Sought: the strain along [1-100] under uniaxial stress that gives Bi2Te2Se (R-3m) a uniaxial stress of -0.714 GPa, within 0.070 GPa. All runs were made with rVV10 in the unnamed plane-wave code. No settings other than -1.5, -0.75, +0.75 and +1.5 % were considered in the calculations.

First, a run at +0.75 % is performed, giving 0.370 GPa.

The next run used -0.75 %, which gave -0.375 GPa. This setting was chosen on the side indicated by physics, since more stretching needs more tensile stress and the preceding value was too high.

A straight line through the last two runs reaches the target at about -1.43 %. The nearest available setting is -1.5 %, which gives -0.752 GPa.

The deviation from the target is within the tolerance. The search was therefore closed.